A search was undertaken among 12 crystals that contain sulfur for a minimum direct gap of 1.6 eV, within 0.1 eV. Candidates are treated individually, with HSE06 in VASP. Prior to these calculations, the crystal structures had been relaxed with PBEsol.

The search can draw on the mean atomic mass, which is known for each candidate and listed below.

| candidate | structure | mean atomic mass (u) |
|---|---|---|
| NaBS2 | P2_1/c | 24.5 |
| MgZn4Se2S3 | R3m | 54.0 |
| CaHfS3 | P3m1 | 62.9 |
| In2CS | R3m | 68.4 |
| Zn2Cd3TeS4 | I-4m2 | 72.4 |
| In2Au2Te3S | C2 | 129.8 |
| Cd4SnS6 | Cc | 69.2 |
| LiNbS3 | Amm2 | 39.2 |
| Al2S3 | R-3c | 30.0 |
| Al2CdS4 | spinel | 42.1 |
| Na2LiS3 | Amm2 | 24.8 |
| Cu2S | R-3m | 53.1 |

The choice among the candidates draws on earlier results for crystals that contain sulfur, in which those with a higher mean atomic mass mostly have a smaller minimum direct gap.

The search started from Al2S3, for which the calculated minimum direct gap is 3.7 eV.

The last result is too high, so a crystal with a higher mean atomic mass was taken next: Cd4SnS6, with a mean atomic mass of 69.2 u. It gave 2.2 eV.

From a linear estimate through the last two points, a mean atomic mass of about 84.9 u is expected to meet the target. Zn2Cd3TeS4, with 72.4 u, lies closest, and it gave 1.6 eV.

This identifies the crystal sought, and no further candidates need to be examined.